I wanted to find the thickness of a film with (11-20) faces at which the mean nearest-neighbour distance of ZnCdTeSe (R3m) reaches 2.5029 Å, within 0.0008 Å, using LDA calculations in the unnamed code. Only the settings 6.3, 8.4, 10.5 and 12.7 Å are open to me for calculations.

I started at 6.3 Å and obtained 2.4895 Å. Because the first result was too low at the extreme setting, only one side of the range is left to search. I took 8.4 Å next and obtained 2.4936 Å. The direction was right, the step too small. At 12.7 Å I obtained 2.5065 Å. The target lies between the results at 8.4 Å and 12.7 Å, so I ran 10.5 Å next. It gave 2.5028 Å. At 10.5 Å I obtained 2.5028 Å, which meets the target. In total I needed four runs.